Using PBE in VASP, we look for the strain along [001] under uniaxial stress that brings the transverse strain of Y6ScGaN8 (C2/m) to 0.220 %, within 0.020 %. We're limited here, because the only settings available for a run are -1, -0.5, +0.5 and +1 %.

The first run is at +1 %, and it comes out at -0.213 %. The value so far is too low, and since a crystal that is stretched in one direction usually shrinks across it, the next setting to try is -0.5 %, which gives 0.114 %. Drawing a straight line through the last two points puts the target near -0.99 %, so we go to -1 %, the closest available setting, and get 0.234 %. That is close enough, and with three runs made the search is finished.